Which of 12 crystals that contain selenium has an effective hole mass of 0.4 mₑ, within 0.1 mₑ? The effective hole mass is calculated with MS2 in VASP 6.6.1, one candidate at a time. Structural relaxation was done in advance, with PBE+D3(BJ).

Earlier calculations give the minimum direct gap of each candidate:

\begin{tabular}{lr}
\hline
candidate & minimum direct gap (eV) \\
\hline
As2Te2Se (R-3m) & 0.30 \\
SbAsTeSe2 (R3m) & 0.36 \\
GaInSe2 (R3m) & 0.69 \\
GeSn2Se6 (R-3) & 0.72 \\
BiSbTeSe2 (R3m) & 0.44 \\
W2TeSe3 (P3m1) & 1.22 \\
Mo2Se3S (P-6m2) & 0.91 \\
Sb4TeSeS2I4 (Pm) & 1.23 \\
W2MoSeS5 (Cm) & 1.57 \\
ScSbTeSe2 (R3m) & 1.21 \\
ScBiTe2Se (R3m) & 0.63 \\
ZnPbSe2 (R3m) & 0.83 \\
\hline
\end{tabular}

For crystals that contain selenium, earlier results link a larger minimum direct gap to a larger effective hole mass in most cases. Candidates are chosen with this in mind.

The calculation for ScSbTeSe2 comes first and yields 0.7 mₑ. The value is too high. The candidate Mo2Se3S has a smaller minimum direct gap, 0.91 eV, and its result is 1.1 mₑ. Mo2Se3S moved the value away from the target. The minimum direct gap is therefore not the only factor, and the search continues. Since the value is above the target, the search moves to a smaller minimum direct gap. SbAsTeSe2, at 0.36 eV, yields 0.1 mₑ. By a linear estimate, the target corresponds to a minimum direct gap of about 0.53 eV. Among the remaining crystals, BiSbTeSe2 at 0.44 eV is closest. It gives 0.1 mₑ. Too low. A crystal with a larger minimum direct gap is chosen, GaInSe2 (0.69 eV), and gives 0.2 mₑ. Since the value is below the target, the search moves to a larger minimum direct gap. ZnPbSe2, at 0.83 eV, yields 0.4 mₑ. With this result inside the tolerance, the crystal is identified and the search is complete after six runs.